### Finding the biaxial strain in its plane at which PdPtS4 (single layer) has the desired mean nearest-neighbour distance

For PdPtS4 (single layer), the biaxial strain in its plane is sought at which the mean nearest-neighbour distance equals 2.352 Å to within 0.002 Å. The calculations use PBEsol in VASP 6.6.1. Runs may be made at -3, -1.5, 0, +1.5 and +3 %. No other settings are possible.

A first run is made at 0 %. It gives 2.370 Å. As stretching a crystal usually moves its atoms apart, and the present result is too high, the setting -1.5 % lies on the appropriate side. Its run gives 2.362 Å. The last two runs, joined by a straight line, point to about -3.4 %. At -3 %, the nearest setting available, the result is 2.353 Å. This agrees with the target of 2.352 Å within the tolerance. The search stops.